Identifying a crystal with a target minimum direct gap among crystals of space group P3m1 that contain oxygen

The task was to identify which of 8 crystals of space group P3m1 that contain oxygen has a minimum direct gap of 0.9 eV within 0.1 eV. The minimum direct gap was computed successively for individual candidates with revPBE in FLEUR MaX-R8.1. Structural relaxation had been carried out beforehand using PBE.

The mean atomic mass of each candidate is already known and is listed below.

```
candidate  mean atomic mass (u)
La2YAlO6                  48.97
La2LuYO6                  63.77
YScO3                     36.37
LuYO3                     62.37
Mg2ZnCdO4                 36.30
La2YScO6                  50.77
LaYO3                     55.16
MgZnO2                    30.42
```

Earlier results for crystals of space group P3m1 that contain oxygen show that those with a higher mean atomic mass mostly have a larger minimum direct gap. This trend was used to guide the choice among the candidates.

1. The search started with LuYO3, whose minimum direct gap comes out as 4.3 eV.
2. The value lies above the target. The next candidate, Mg2ZnCdO4, has a lower mean atomic mass of 36.30 u and gives 0.9 eV.

This agrees with the target of 0.9 eV within the tolerance, so this crystal is the one sought, identified after two runs.